Which of 12 crystals that contain arsenic has an effective electron mass of 0.454 mₑ within 0.020 mₑ? Candidates are calculated one after the other with PBE in CP2K. Values of minimum direct gap for each candidate, from earlier calculations, are listed below.

| candidate | structure | minimum direct gap (eV) |
|---|---|---|
| Al2InAs3 | P3m1 | 0.602 |
| Li3AsTe4 | I-42m | 0.525 |
| ScAl2Ga3As6 | P3m1 | 0.711 |
| Ta2PbAs2O9 | I4/mmm | 2.014 |
| LiZnAs | half-Heusler | 0.483 |
| AlBSbAs | R3m | 1.182 |
| Li3AlMo2As2O14 | P-1 | 2.724 |
| GeAs2S4 | Pnma | 0.950 |
| Ga3AlAs4 | P3m1 | 0.327 |
| GaB2Sb2As | Imm2 | 1.256 |
| Ga3B3AsN5 | Cm | 0.417 |
| AlIn2AsP2 | I-4m2 | 0.648 |

Among crystals that contain arsenic, a larger minimum direct gap has mostly been found together with a larger effective electron mass in earlier results. This trend is used to select candidates. The first candidate is GeAs2S4. Its effective electron mass comes out as 0.293 mₑ. Since the value is below the target, AlBSbAs is chosen next for its larger minimum direct gap of 1.182 eV. It yields 0.331 mₑ. From a straight line through the two most recent results, the target lies at a minimum direct gap of about 1.933 eV. The next run is therefore Ta2PbAs2O9 (minimum direct gap 2.014 eV), giving 0.468 mₑ. This meets the target of 0.454 mₑ, so the search ends with this crystal after three runs.